# Finding a crystal with a target volume per atom among crystals of three elements

To find a volume per atom of 9.840 Å³, within 0.400 Å³, among 13 crystals of three elements, I ran SOGGA11 calculations in VASP 6.6.1 for one candidate after another. For guidance, the table gives the known mean atomic mass of every candidate.

| candidate | structure | mean atomic mass (u) |
|---|---|---|
| Co2SiGe3 | Pn-3m | 61 |
| ScInN2 | P4/nmm | 47 |
| InFe6Pb5 | Imm2 | 124 |
| Al2RuMo5 | P-4m2 | 79 |
| V2GeC | P6_3/mmc | 47 |
| Ti3MoN4 | P-6m2 | 37 |
| CoPtO2 | R-3m | 72 |
| Ta3MoN4 | P-6m2 | 87 |
| AgGaS2 | I-42d | 60 |
| In5Fe6Pb | Immm | 93 |
| Ti3SbO2 | P-3m1 | 50 |
| InFe2Pb | Imm2 | 108 |
| RuSbO3 | R3c | 54 |

For crystals of three elements, previous results indicate that the mean atomic mass and the volume per atom tend to rise together: where the mean atomic mass is higher, the volume per atom is mostly larger as well. This informs the order of candidates.

For the first candidate, InFe2Pb, the volume per atom comes out as 19.642 Å³.

The value is too high. Moving to a lower mean atomic mass, the next candidate was ScInN2, with 47 u, and it gave 12.125 Å³.

Since the result is above the target, I chose a crystal with a lower mean atomic mass, namely Ti3MoN4 (37 u), which gave 9.752 Å³.

The result agrees with 9.840 Å³, which identifies this crystal as the one sought.